Which pressure gives GaInSe2 (R3m) a minimum optical phonon frequency of 54.26 cm⁻¹, within 0.60 cm⁻¹? Calculations with r2SCAN+D3(BJ) in VASP 6.6.1 settle this. The workflow accepts only 0, 2, 4 and 6 GPa as settings, so the answer has to come from this list.

We begin with 0 GPa, which gives 41.10 cm⁻¹. We begin at the edge of the range and get a value that is too low. This leaves one direction open, so we continue with 2 GPa and obtain 49.51 cm⁻¹.

A straight line through the last two points meets the target at roughly 3.1 GPa. At 4 GPa, the nearest setting, we get 54.16 cm⁻¹. That is close enough to the target of 54.26 cm⁻¹, and the search ends.